## Adjusting pressure to reach a set maximum zone-centre phonon frequency without LO shift for MgSiO3 (R-3)

At which pressure does the maximum zone-centre phonon frequency without LO shift of MgSiO3 (R-3) reach 791 cm⁻¹, within 3 cm⁻¹? This is answered with PBEsol calculations in VASP. Calculations can be carried out only at the following settings: 0, 3, 6, 9 and 12 GPa.

A first run at 9 GPa yields 816 cm⁻¹. To find the direction, a second run is made at 3 GPa, because the first value is too high. The result is 790 cm⁻¹.

Here the result falls within the tolerance, which concludes the search. Between the runs, interpolation puts the point of exactly 791 cm⁻¹ at about 3.23 GPa.